### How I found the biaxial strain in the (001) plane for a chosen minimum direct gap in La2YAl3O9 (Cmmm)

I wanted to find the biaxial strain in the (001) plane at which La2YAl3O9 (Cmmm) has a minimum direct gap of 3.199 eV, give or take 0.020 eV, and used RPBE in SIESTA 5.4.2 to get there. The crystal structures come from a prior PBE relaxation. The only settings I can do runs at are 0, +1, +2 and +3 %.

At +2 % the first calculation gives 3.322 eV. That is too high, and one run doesn't tell me which way to go, so I made a second run at +1 %. It gives 3.452 eV. Linearly, the last two runs point to about +2.9 %. I used +3 %, the nearest available setting, which comes out at 3.188 eV. That meets the target within the tolerance, after three runs.

For reference, this is the full list of runs, in the order they were done.

```
strain (%)  minimum direct gap (eV)
2                             3.322
1                             3.452
3                             3.188
```